This section searches 13 crystals of space group P3m1 that contain phosphorus for a Fermi velocity of 2.087 ×10⁵ m/s, with a tolerance of 0.100 ×10⁵ m/s. We compute the Fermi velocity of one candidate after another with PBEsol in GPAW 26.7.0. We know the mean atomic mass of all candidates in advance, as the table below shows.

| candidate | mean atomic mass (u) |
|---|---|
| MnPbAsP | 92.01 |
| MnMoAsP | 64.20 |
| MnCrBiP | 86.72 |
| Mn2PBr | 55.19 |
| GaInSbP | 84.32 |
| MnCrGeP | 52.63 |
| Hg2PCl | 116.90 |
| OsPbAsP | 125.83 |
| MnSnPN | 54.66 |
| MnWAsP | 86.17 |
| RuPbAsP | 103.54 |
| VMnAsP | 52.94 |
| MnCrAsP | 53.21 |

The choice of candidates draws on earlier results for crystals of space group P3m1 that contain phosphorus: within this group, a higher Fermi velocity mostly accompanies a higher mean atomic mass.

1. For MnCrBiP, our first candidate, the calculation yields 2.818 ×10⁵ m/s.
2. The value lies above the target. We therefore choose MnMoAsP, with a lower mean atomic mass of 64.20 u, and obtain 3.269 ×10⁵ m/s.
3. The rule of thumb fails for MnMoAsP, whose result lies further from the target. The mean atomic mass therefore does not determine everything, and we carry on. We are above the target and move to MnCrGeP, whose mean atomic mass of 52.63 u is lower. This gives 2.056 ×10⁵ m/s.

This is the crystal the search looks for, and the search ends after three runs.